Tuning the band gap of AlN (single layer) by share of Al replaced by Ga

Using r2SCAN in the unnamed plane-wave code, we search for the share of Al replaced by Ga that gives AlN (single layer) a band gap of 2.99 eV, within 0.04 eV. The settings available for the runs were 0, 25, 50, 75 and 100 %, and no others.

The search begins at 50 %, with a result of 3.19 eV. This is too high, but a single point does not show the direction, so we make a second run at 100 %. The result is 2.75 eV. Drawing a straight line through the last two results, we expect the target at about 73 %. The nearest setting we can use is 75 %. It gives 3.00 eV. Since the result now agrees with the target within the tolerance, no further runs are needed.

To keep track of them, the runs are listed here in the same order in which they were done.

```
share replaced (%)  band gap (eV)
50                           3.19
100                          2.75
75                           3.00
```